**Ti8Si7Ge (P2/m): setting the density with the strain along [100] under uniaxial stress**

At what strain along [100] under uniaxial stress does the density of Ti8Si7Ge (P2/m) come to 4.590 g/cm³, within 0.005 g/cm³? Calculations with PBE in GPAW answer this. The available settings are limited to -2.4, -1.2, 0, +1.2 and +2.4 %.

Starting at 0 %, the result is 4.569 g/cm³. Our current value is too low, and stretching a crystal usually lowers its density. The search therefore moves to −2.4 %, which gives 4.614 g/cm³. The last two runs, joined by a straight line, put the target at roughly −1.1 %. At −1.2 %, the closest setting to that, the result is 4.591 g/cm³. The result is close enough to the target, so we are done after three runs.